The question is which of 15 crystals that contain scandium has a volume per atom of 17.231 Å³, within 0.300 Å³. The volume per atom is calculated with AM05 in VASP, one candidate at a time.

The mean atomic mass of each candidate is already known and is listed in the following table.

| candidate | mean atomic mass (u) |
|---|---|
| Sc3CoCu2 (P-3m1) | 53.48 |
| ScAlN2 (P-4m2) | 24.99 |
| ScTaO4 (I-4m2) | 48.32 |
| ScAlBN3 (P3m1) | 20.79 |
| Sc2AlInN4 (Cmmm) | 35.97 |
| ScAuSi (P-6m2) | 90.00 |
| ScVO4 (I4_1/amd) | 26.65 |
| ScBiO3 (R3c) | 60.39 |
| ScB3N4 (P-43m) | 16.68 |
| Sc3Al3Ga2Ir (P-62m) | 60.83 |
| Sc2Sn2Se5 (Cm) | 80.24 |
| ScNbO4 (Cmmm) | 33.64 |
| ScGa3N4 (P-43m) | 38.77 |
| Sc3GaN4 (R-3m) | 32.58 |
| ScAlO3 (R3c) | 23.99 |

In earlier results for crystals that contain scandium, the mean atomic mass and the volume per atom mostly rise together, and this relation guided which candidate came next. For ScTaO4, the first crystal calculated, the volume per atom is 13.153 Å³. The result lies below the target, and the search moves to a higher mean atomic mass. For ScBiO3 (60.39 u) the calculation yields 13.637 Å³. Too low a value calls for a higher mean atomic mass, so ScAuSi, with 90.00 u, follows and gives 17.170 Å³. This crystal is therefore the one that was sought, and the search ended there.